At which pressure does the density of Si2GeN4 (P2_1/m) come to 4.12 g/cm³, within 0.01 g/cm³? We find out with PET-OMAD-S in UPET 0.3.1. We can run the calculation only at 0, 5, 10 and 15 GPa.

The search starts at 0 GPa, with a result of 3.96 g/cm³.

Physics points the way here: pressure raises the density. With the value too low, we pick 5 GPa. The result is 4.04 g/cm³.

Fit a straight line to the last two points. It predicts the target at about 10.0 GPa. At 10 GPa, the nearest setting, we obtain 4.13 g/cm³.

That is close enough to 4.12 g/cm³, and we stop here after three runs.